### Identifying a crystal with a given mean nearest-neighbour distance among crystals that contain yttrium

Which of the 12 crystals that contain yttrium has a mean nearest-neighbour distance of 1.96 Å, within 0.05 Å? To answer this, candidates were calculated one after another with HSE06 in the unnamed code.

The mean atomic mass of every candidate is known in advance and is given in the following table.

| candidate | mean atomic mass (u) |
|---|---|
| Y3CdN (Pm-3m) | 79 |
| Y2NiO4 (I4/mmm) | 43 |
| YCuO2 (P6_3/mmc) | 46 |
| LaYO3 (C2/m) | 55 |
| YVO4 (I4_1/a) | 34 |
| Y3Zn2Pd (P4/mmm) | 84 |
| La3YO (Pm-3m) | 104 |
| Y2CdSiO6 (R-3) | 41 |
| Y3GaO (Pm-3m) | 70 |
| YScO3 (Pmn2_1) | 36 |
| Y3InO6 (R3) | 48 |
| Y3Mg2Al (P-3m1) | 57 |

Earlier data for crystals that contain yttrium suggest that the mean atomic mass and the mean nearest-neighbour distance vary together: where the mean atomic mass is higher, the mean nearest-neighbour distance is mostly larger as well. The choice of candidates followed this pattern.

The initial candidate was Y3GaO, whose mean nearest-neighbour distance came out at 2.54 Å. The result lies above the target. The next candidate, Y2NiO4, has a lower mean atomic mass (43 u) and gave 2.03 Å. Fitting a straight line to the last two results suggests a mean atomic mass of roughly 39 u. Y2CdSiO6, at 41 u, is the closest of the candidates left and gave 1.93 Å. This crystal thus satisfies the target of 1.96 Å and concludes the search.